## Which pressure gives KSc2CuO4 (C2/m) the desired mean nearest-neighbour distance

The goal is a mean nearest-neighbour distance of 1.9751 Å for KSc2CuO4 (C2/m), within 0.0010 Å. We vary the pressure and calculate with PBEsol in Quantum ESPRESSO. Calculations are available only at 0, 2, 4 and 8 GPa.

At 2 GPa, the result is 1.9820 Å. So far the value is too high. The next setting is 8 GPa, chosen because pressure usually brings the atoms closer together. It gives 1.9726 Å.

The results at 2 GPa and 8 GPa lie on either side of the target. A run at 4 GPa gives 1.9785 Å. No setting meets the tolerance. The target of 1.9751 Å lies between the results for 4 GPa and 8 GPa, two neighbouring settings. The closer one is 8 GPa, with 1.9726 Å. A straight line between the two results reaches the target near 6.3 GPa.